# How the thickness of a film with (110) faces controls the band gap of Li3Sb (Fm-3m)

For Li3Sb (Fm-3m), the band gap depends on the thickness of a film with (110) faces. The aim is a band gap of 0.612 eV, within 0.020 eV. We calculate it with PBEsol in GPAW 26.7.0. Calculations are available only at the following settings: 4.6, 6.9, 9.2 and 11.5 Å.

We begin at 11.5 Å. The result is 0.873 eV.
The value from the first run is too high. That run used the outermost setting, so nothing lies further in that direction. We therefore turn to 6.9 Å, and obtain 0.620 eV.
This lies within the tolerance of the target, so the search ends.